### Matching a target electronic permittivity among crystals of two elements

The question was which of 13 crystals of two elements had an electronic permittivity of 2.23, within 0.20. The electronic permittivity was calculated for one candidate at a time with PBE in VASP. Before these calculations, all structures had been relaxed with PBEsol.

Below, each candidate is listed with its minimum direct gap, taken from earlier calculations.

```
candidate,minimum direct gap (eV)
CaF2 (fluorite),7.68
CsBr (CsCl type),4.66
AlN (wurtzite),4.19
MgTe (wurtzite),2.50
GaN (wurtzite),1.94
Si3N4 (I-43d),4.27
BP (zinc blende),3.42
AlSb (zinc blende),1.54
BN (wurtzite),8.30
Si3N4 (P6_3/m),4.51
CdF2 (P3_121),2.25
Ge3N4 (I-43d),1.95
CaI2 (Pnnm),3.41
```

Earlier results for crystals of two elements showed that those with a larger minimum direct gap mostly had a lower electronic permittivity, and this guided the choice of candidates.

1. Si3N4 (I-43d) was calculated first. Its electronic permittivity was 4.66.
2. To bring the value down, CaF2 was calculated next, its minimum direct gap being 7.68 eV and thus larger. The result was 2.30.

The crystal therefore met the requirement, and the search stopped here.